Task for Sn (I4_1/amd): tune the biaxial strain in the (001) plane until the product of resistivity and mean free path hits 8.367 ×10⁻¹⁶ Ω m², within 0.010 ×10⁻¹⁶ Ω m². All runs use PBEsol in the unnamed plane-wave code. We can run the calculations only at -2.4, -1.6, -0.8 and 0 %.

We begin with 0 %, which yields 8.259 ×10⁻¹⁶ Ω m².

Since the first run already uses an extreme setting and its value is too low, the search can only move one way. -0.8 % is next and gives 8.279 ×10⁻¹⁶ Ω m².

Right direction, too short a step. The next run at -2.4 % gives 8.482 ×10⁻¹⁶ Ω m².

A straight line through the last two runs reaches the target at about -1.49 %. The nearest available setting is -1.6 %, and it gives 8.365 ×10⁻¹⁶ Ω m².

The value is close enough to 8.367 ×10⁻¹⁶ Ω m², so the search closes after four runs.